This section determines, by calculation with HSE06 in VASP 6.6.1, the share of O replaced by P that gives TaInO4 (P2/c) a maximum gap near the Fermi level of 5.421 eV to within 0.200 eV. Before these calculations, the structures were relaxed with r2SCAN. At settings other than 0, 3.12, 6.25 and 12.5 %, no runs could be done.

The first run, at 6.25 %, gives 1.713 eV.

The result falls short of the target, and one run alone does not show which way the setting should change. A second run at 12.5 % gives 0.863 eV.

The result moved away from the target. A run on the other side, at 3.12 %, yields 2.092 eV.

The change was in the right direction but insufficient, so the setting is moved further to 0 %. This gives 5.298 eV.

This result is close enough to the target of 5.421 eV, so the search stops here, after four runs in total.